Using PET-OMat-S in UPET, we go through 14 crystals of three elements one by one, looking for a Young's modulus of 236.2 GPa within 8.0 GPa.

For each candidate, the mean nearest-neighbour distance from earlier calculations is as follows.

| candidate | structure | mean nearest-neighbour distance (Å) |
|---|---|---|
| FeRuSi4 | P4/mmm | 2.351 |
| CaAgPt4 | Cmmm | 2.713 |
| Mn3CoNi8 | Pmmm | 2.506 |
| InFe2Rh3 | P-3m1 | 2.604 |
| Mn3FeNi4 | P4/mmm | 2.514 |
| TiTaSi2 | Pmc2_1 | 2.497 |
| SrCaS2 | P4/mmm | 2.950 |
| LaOs3Sn2 | P6/mmm | 2.816 |
| MnFeNi2 | Imm2 | 2.497 |
| HfGeO4 | Pmn2_1 | 1.963 |
| Cr3Si4As2 | C222 | 2.501 |
| Cd4HgTe5 | I-4 | 2.871 |
| LaAlO3 | R-3c | 2.035 |
| Mn2Co2N | Cmmm | 1.899 |

Past results for crystals of three elements point the way: a larger mean nearest-neighbour distance has mostly come with a lower Young's modulus, and the choice follows from that. Our first calculation is for InFe2Rh3 and gives 165.9 GPa. Too low a value calls for a smaller mean nearest-neighbour distance. The candidate FeRuSi4, with 2.351 Å, is calculated next and gives 239.1 GPa. This crystal meets the requirement, which finishes the search after two runs.